To find which of 10 crystals that contain oxygen reaches a density of 6.77 g/cm³ within 0.10 g/cm³, calculations with PET-OMat-S in UPET are made candidate by candidate.

Already known for each candidate is the mean atomic mass, given in the following table.

| candidate | structure | mean atomic mass (u) |
|---|---|---|
| BaMoP2O8 | P-3m1 | 35 |
| La2ScFeO6 | R-3 | 47 |
| Ca2SiO4 | I4/mmm | 25 |
| AlPO4 | Pnma | 20 |
| CaCr4CoO8 | F-43m | 31 |
| Sc2O3 | P-4m2 | 28 |
| MgCdWGeO6 | R3 | 49 |
| TaPb2BiO6 | P4/mmm | 90 |
| CaSb2O6 | P-31m | 42 |
| Sr3Hf2O7 | I4/mmm | 61 |

Among crystals that contain oxygen, a higher mean atomic mass has mostly gone with a higher density in earlier results, and this guides the search.

1. For BaMoP2O8, the first candidate, the result is 3.85 g/cm³.
2. Next, because the value is too low, comes MgCdWGeO6, whose mean atomic mass of 49 u is higher. Its result is 6.27 g/cm³.
3. The value falls short, so the choice falls on a higher mean atomic mass: Sr3Hf2O7 (61 u) yields 6.78 g/cm³.

The crystal thus meets the target within the tolerance, and the search ended.